The target is a density of 5.153 g/cm³ for SiGe4Sn3 (P-43m), with a tolerance of 0.010 g/cm³. The setting varied is biaxial strain in the (001) plane. Each run is a PBEsol calculation in VASP 6.6.1. The choice of setting is limited to -2.4, -1.2, 0, +1.2 and +2.4 %.

The first calculation is done at 0 %. It gives 5.283 g/cm³. The last result was too high. The choice of the next setting follows from the fact that stretching a crystal usually lowers its density. That setting is +2.4 %. It yields 5.151 g/cm³.

The result meets the target within the tolerance. No further runs are needed. The setting for exactly 5.153 g/cm³ is about +2.36 %, by interpolation between runs.